Matching a required shear modulus within a set of crystals that contain selenium

A shear modulus of 53 GPa, with a tolerance of 1 GPa, is to be found among 9 crystals that contain selenium. Each candidate is calculated separately with PBEsol+D3 in GPAW. From earlier calculations, mean nearest-neighbour distance is available for every candidate and is given in the table below.

| candidate | mean nearest-neighbour distance (Å) |
|---|---|
| Ba4SeS3 (Pm-3m) | 3.18 |
| BeSe (rock salt) | 2.42 |
| Zn3Te2Se (I-4m2) | 2.52 |
| Mg3ZnSe4 (P-43m) | 2.48 |
| BeSe (NiAs type) | 2.42 |
| GeSeS (P3m1) | 2.46 |
| Cd3Te2Se (I-4m2) | 2.70 |
| BeSe (zinc blende) | 2.21 |
| BeSe (wurtzite) | 2.21 |

For crystals that contain selenium, earlier results show that a larger mean nearest-neighbour distance mostly goes with a lower shear modulus. This was used to guide the choice. Starting with BeSe (NiAs type), a value of 33 GPa is found. The value is too low. A candidate with a smaller mean nearest-neighbour distance, BeSe (zinc blende) at 2.21 Å, was calculated next and yields 53 GPa. With the target of 53 GPa matched within tolerance, the search ends at this crystal after two runs.